Our aim was to locate the pressure at which Ti2PdPtSi4 (Pm) has a lattice parameter a of 4.7528 Å, allowing a deviation of 0.0040 Å, and we did this through a series of MACE-MPA-0 calculations in MACE. The calculations could only be carried out at 0, 2.5, 5, 7.5 and 10 GPa, so the answer has to be read from these settings.

We began at 0 GPa and obtained 4.7832 Å. Since pressure usually shortens the lattice parameters, and the value found so far was too high, the search shifted to 2.5 GPa, where the result was 4.7522 Å. The result matches the target of 4.7528 Å within the tolerance, and with two runs made the search was finished.